Finding the pressure that gives SiC (P6_3mc) a target electronic permittivity

Calculations with PBEsol in Quantum ESPRESSO are used to find the pressure at which SiC (P6_3mc) has an electronic permittivity of 7.06, within 0.01. Only the settings 0, 3, 6 and 9 GPa are supported for runs.

Starting at 0 GPa, the run returns 7.15. With the first run at an end of the range and its value too high, only one direction is left to explore. The workflow continues with 3 GPa: 7.12.

The last two runs define a straight line that meets the target at about 9.0 GPa. The nearest possible setting, 9 GPa, yields 7.06. The result matches the target 7.06 within the tolerance, so no further runs are needed.